The search covers 9 crystals that contain lead, with a band gap of 7.041 eV, within 0.100 eV, as the aim. One candidate at a time is calculated with G0W0@PBE in VASP. The crystal structures had been relaxed beforehand with r2SCAN. For all candidates, the mean atomic mass is known in advance:

| candidate | structure | mean atomic mass (u) |
|---|---|---|
| HgPbSe2 | P3m1 | 141 |
| ZrTiPb2O6 | P4/mmm | 65 |
| CaPb3 | Cu3Au type | 165 |
| CaPbF6 | Fm-3m | 45 |
| CsPbBrCl2 | P4/mmm | 98 |
| HfAl2PbO6 | P4/mmm | 54 |
| YPb3 | Cu3Au type | 178 |
| ZrHfPb2O6 | R3m | 78 |
| Ba2TiPbO6 | Fm-3m | 63 |

For crystals that contain lead, earlier results show that a higher mean atomic mass mostly goes with a smaller band gap, and this guides the choice.

Starting with ZrTiPb2O6, the result is 2.555 eV. Since the result is too low, CaPbF6 is taken next, with its lower mean atomic mass of 45 u. It gives 7.009 eV. This crystal matches the target, and the search ends here.